**Tuning the density of Co3Pd2 (R-3m) by biaxial strain in the (001) plane**

The aim was to find the biaxial strain in the (001) plane at which the density of Co3Pd2 (R-3m) reached 9.941 g/cm³, within 0.020 g/cm³. This was done with PET-OMat-S calculations in UPET. Runs could be performed only at -0.8, 0, +0.8 and +1.6 %.

Starting at -0.8 %, the first result was 10.163 g/cm³. Because stretching a crystal usually lowers its density, and the value obtained so far was too high, the appropriate next setting was +0.8 %. It gave 9.937 g/cm³. Since this fell within the tolerance, the search stopped after two runs. Interpolation between the runs put the setting for exactly 9.941 g/cm³ at about +0.772 %.